Let's find, for Al5As2P3 (R3m), the strain along [0001] under uniaxial stress at which the band gap is 1.370 eV, allowing 0.005 eV either way. The calculations are done with TPSS in VASP. One thing to keep in mind is that the structures were relaxed beforehand with a different method, PBE. The runs available to us cover -1, 0, +1 and +2 %, and nothing in between.

Starting with -1 %, the result is 1.393 eV. Look at where we started: an end of the range, and the value was already too high. Only one direction is left, so we go to 0 %, which gives 1.369 eV. Close enough to 1.370 eV, and the search ends after two runs.